At which share of Ge replaced by C does the density of states near the Fermi level of Si4Ge3Sn (P3m1) come to 0.17 states/eV per atom, within 0.01 states/eV per atom? Calculations with LDA, performed in VASP 6.6.1, are used to answer this. The calculations were performed on structures that had been relaxed beforehand with PBE. Calculations are available only at the following settings: 0, 33.3, 50, 83.3 and 100 %.

A first calculation at 0 % yields 0.09 states/eV per atom. The opening run was placed at the end of the range and returned a value below the target. This leaves candidate settings on one side only. The run at 50 % follows and yields 0.21 states/eV per atom.

From a straight line through the previous two points, the target should be reached at roughly 33 %. The next run, at 33.3 %, gives 0.17 states/eV per atom. This meets the tolerance, and the search is complete after three runs.